Screening crystals of three elements by elastic constant C11

Using PET-OMat-S in UPET 0.3.1, I calculated the elastic constant C11 for one candidate at a time, to find which of 12 crystals of three elements reaches 610.34 GPa within 20.00 GPa.

As a starting point, here are the volumes per atom of the candidates from earlier calculations.

| candidate | volume per atom (Å³) |
|---|---|
| Mn2Ni9Pt (P4/mmm) | 11.56 |
| Al5Co4Pt (P4/mmm) | 12.23 |
| GaAlSb2 (P-4m2) | 30.14 |
| Ba2EuSi6 (P-3m1) | 23.99 |
| TiTaSi2 (R-3m) | 16.77 |
| TiCrB (P-62m) | 11.04 |
| VIr6Re (P-6m2) | 14.29 |
| Ti2RuMo (Heusler) | 15.19 |
| NiIrRu2 (P-6m2) | 13.38 |
| TiTa4N5 (P-6m2) | 10.74 |
| Li6VBr8 (Fm-3m) | 22.29 |
| InPd6Sn (Fm-3m) | 16.46 |

The search was guided by a trend seen in earlier results for crystals of three elements, namely that a larger volume per atom mostly comes with a lower elastic constant C11.

For Al5Co4Pt, the first candidate, the result was 294.87 GPa. That is too low, so I took a crystal with a smaller volume per atom next: TiCrB, with a volume per atom of 11.04 Å³. It gave 365.85 GPa. The result being too low, the next candidate was TiTa4N5, which has a smaller volume per atom (10.74 Å³). It gave 609.27 GPa. This is the crystal I was looking for, so the search ends here.